The task is to find which of 13 crystals of three elements has a maximum zone-centre phonon frequency without LO shift of 1181.96 cm⁻¹, within 20.00 cm⁻¹. The maximum zone-centre phonon frequency without LO shift is calculated for one candidate at a time, with SevenNet-l3i5+D3(BJ) in SevenNet. Known values of the mean atomic mass for the candidates are these.

| candidate | structure | mean atomic mass (u) |
|---|---|---|
| SnPbO2 | P4mm | 89.5 |
| Hf3TiS8 | P2/m | 70.0 |
| YSc4N5 | C2/m | 33.9 |
| HfSiC2 | P6_3mc | 57.6 |
| HfRhP | half-Heusler | 104.1 |
| As2Te2S | R3m | 87.4 |
| CdSnAs2 | I-42d | 95.2 |
| InCuO2 | R-3m | 52.6 |
| Ti3CO8 | R3m | 23.6 |
| YSc4N5 | R-3m | 33.9 |
| Ga2CS | R3m | 45.9 |
| Y3AlO6 | R3 | 39.0 |
| As2Te2O | R3m | 84.2 |

The candidates are crystals of three elements. For such crystals of three elements, earlier results link a higher mean atomic mass with a lower maximum zone-centre phonon frequency without LO shift in most cases. The choice relies on this link.

The search starts with InCuO2. The result is 636.17 cm⁻¹.

Too low. The next pick is Ti3CO8, whose mean atomic mass is lower, at 23.6 u. The result is 1192.48 cm⁻¹.

This crystal is the one sought. The search ends.